# Selecting from crystals of space group Pmn2_1 by target mean nearest-neighbour distance

One candidate at a time, the mean nearest-neighbour distance of 15 crystals of space group Pmn2_1 is calculated with PBE+D3(BJ) in VASP until one comes to 2.16 Å within 0.02 Å. Listed below is the mean atomic mass of each candidate, known beforehand.

| candidate | mean atomic mass (u) |
|---|---|
| VInSe4 | 80.27 |
| WMoTeS3 | 83.93 |
| BiSbSe2I2 | 123.75 |
| CuSbCl2F2 | 49.03 |
| As2SeSI2 | 85.78 |
| V2TeSe3 | 77.73 |
| AlHO2 | 15.00 |
| GaInP2 | 61.62 |
| ReMoSeS3 | 76.22 |
| W2Se3S | 106.11 |
| WMoTe3S | 115.77 |
| In4Se3S | 91.03 |
| BiSbS2Br2 | 92.44 |
| Mo2TeS3 | 69.28 |
| Zn2SeS | 60.45 |

The choice is guided by earlier results for crystals of space group Pmn2_1: where the mean atomic mass is higher, the mean nearest-neighbour distance is mostly larger too.

Candidate one is GaInP2: 2.40 Å.

Too high, so the search moves to a lower mean atomic mass and takes CuSbCl2F2, with 49.03 u. The result is 2.17 Å.

That matches the target of 2.16 Å within the tolerance, so this is the crystal looked for, found after two runs.